Here it is shown how the strain along a shortest lattice vector under uniaxial stress can be found at which the maximum zone-centre phonon frequency without LO shift of C (single layer) equals 1524 cm⁻¹ to within 5 cm⁻¹. Each run is a calculation with PBE in VASP. For this question, the settings at which runs can be carried out are -3, -1.5, 0, +1.5 and +3 %, and no others.

The first run is made at 0 %, and a value of 1560 cm⁻¹ is obtained. So far the value is too high. One run is not enough to show which way to go, so the calculation is repeated at -3 %, giving 1647 cm⁻¹. By a linear estimate through the last two points, about +1.2 % would be needed. The run is therefore made at +1.5 %, the nearest available setting, and gives 1535 cm⁻¹. The last step went in the right direction but not far enough. The next run is therefore made further on, at +3 %, and gives 1512 cm⁻¹. No available setting gives a result within the tolerance. The target, 1524 cm⁻¹, falls between the results of +1.5 % and +3 %, which are adjacent settings. Of these, +1.5 % comes closest, with 1535 cm⁻¹. If a straight line is drawn between the two results, it meets the target at roughly +2.2 %.